This section asks what share of Sb replaced by As brings the volume per atom of GaInSb2 (R3m) to 31.901 Å³. A tolerance of 0.300 Å³ applies, and the calculations use PET-MAD-S 1.6 in UPET 0.3.1. Calculations are available only at 0, 12.5, 50, 75 and 100 %.

The first setting tried is 50 %. It gives 28.681 Å³. This value is too low. One run does not show which way to move, so a second run is made at 12.5 %. It gives 31.161 Å³.

A linear estimate based on the two most recent runs gives about 1 %. The nearest setting available is 0 %, and the result there is 31.970 Å³. This lies within the tolerance of the target, and the search ends.